Calculations with rev-vdW-DF2 in VASP serve to determine the strain along [010] under uniaxial stress at which FeCl2 (C2/m) reaches a volume per atom of 20.674 Å³, within 0.008 Å³. The accessible settings are limited to 0, +0.5, +1 and +1.5 %, and no intermediate values can be run.

The search starts at +0.5 %, which gives 20.623 Å³. It is known that stretching a crystal usually gives it more volume. With the current value too low, the search moves to +1.5 %, and the run returns 20.728 Å³.

Drawing a straight line through the last two results points to about +0.99 %. At +1 %, the nearest setting available, the result is 20.678 Å³. Here the result falls within the tolerance, which concludes the search.